## Finding the biaxial strain in the (001) plane that gives ZrO2 (I4_1/amd) a target birefringence

We look for the biaxial strain in the (001) plane at which ZrO2 (I4_1/amd) has a birefringence of -0.0493, within 0.0006, and run PBEsol calculations in the unnamed plane-wave code to find it. For this question, the data set offers runs at -1, 0, +1 and +2 % and nowhere else.

The first run, at 0 %, gives -0.0482. The value lies above the target. A single run cannot tell the direction, so we try +2 % next and obtain -0.0397. Since the result moves away from the target, the next run goes to -1 %, on the other side. It gives -0.0511. The search ends without a match. The target of -0.0493 lies between the results for the neighbouring settings -1 % and 0 %, yet both miss the tolerance. Of the two, 0 % comes closest with -0.0482. Linear interpolation puts the target at roughly -0.4 %.